For NaLaZr2O6 (P4/mmm), we look for the pressure at which the mean nearest-neighbour distance comes to 2.219 Å, within 0.001 Å. Each run is a calculation with PBE in VASP. Calculations are available only at the following settings: 0, 2, 4 and 6 GPa.

The search begins at 6 GPa, where the result is 2.201 Å. The value so far is too low. Since pressure usually brings the atoms closer together, the next setting should lie on the side this indicates, so we try 2 GPa. It gives 2.219 Å. That is close enough to 2.219 Å, and the search stops after two runs.